Strain along [100] under uniaxial stress as a control parameter for the volume per atom of Ni2WMo2 (C2/m)

The question addressed here is the strain along [100] under uniaxial stress needed for the volume per atom of Ni2WMo2 (C2/m) to reach 13.83 Å³ within 0.01 Å³. It is answered by PET-OMat-S calculations run in UPET 0.3.1. Calculations are available only at -2, -1, 0, +1 and +2 %.

Beginning at −2 %, the calculation returns 13.78 Å³. It is known that stretching a crystal usually gives it more volume. Given a result that is too low, the search continued with 0 %, which gave 13.88 Å³.

From a linear estimate through the last two points, the target lies at about −1.0 %. The next run therefore uses −1 % and gives 13.83 Å³. This meets the target 13.83 Å³ within the tolerance, and no further run is needed.